## Biaxial strain in the (001) plane as a control on the band gap of WMoO6 (Pmc2_1)

We ask at which biaxial strain in the (001) plane the band gap of WMoO6 (Pmc2_1) reaches 1.477 eV, within 0.010 eV, and answer this with vdW-DF-C09 calculations in SIESTA. Before these calculations, the crystal structures had been relaxed with rev-vdW-DF2. Calculations are available only at the following settings: 0, +0.5, +1 and +1.5 %.

We begin at 0 %, where the calculation yields 1.246 eV. Starting from an end setting, the search obtained a value below the target, so only settings on the opposite side remain under consideration. Of these, +0.5 % is taken next and gives 1.323 eV. Fitting a straight line to the last two results gives an estimate of about +1.50 %. The nearest available choice is +1.5 %, where the calculation returns 1.472 eV. The value falls within the tolerance, and the search stops here, having used three runs.